Searching crystals of three elements for a wanted minimum direct gap

To find which of 11 crystals of three elements has a minimum direct gap of 3.48 eV, within 0.10 eV, we run LDA calculations in FLEUR MaX-R8.1 on one candidate at a time. The crystal structures were relaxed beforehand with another method, PBEsol.

Here are the candidates with their known mean atomic mass:

```
candidate         structure  mean atomic mass (u)
CuBS2                 I-42d                    35
Al3As2P                P3m1                    44
TaCu3S4               P-43m                    62
ZnAl2O4              spinel                    26
Zn3HgS4                P3m1                    66
Ga2InN3                P3m1                    49
TiNiSi         half-Heusler                    45
Ga3AlN4               P-43m                    37
KHgS                   C2/m                    91
TlBiTe2                R-3m                   167
TlPbBr3    cubic perovskite                   130
```

Among crystals of three elements, a higher mean atomic mass mostly goes with a smaller minimum direct gap, according to earlier results. This helps us choose.

The calculation for Zn3HgS4, the first candidate, gives 0.71 eV. The result is below the target, so we move to a lower mean atomic mass. The crystal CuBS2, at 35 u, gives 1.62 eV. That is too low, so the next crystal should have a lower mean atomic mass: ZnAl2O4, with 26 u. It gives 4.00 eV. After three runs, we stop. The results and the search rule point to a mean atomic mass between 26 u and 35 u for the wanted crystal. No candidate left untried has a value there. The nearest we found was 4.00 eV, for ZnAl2O4.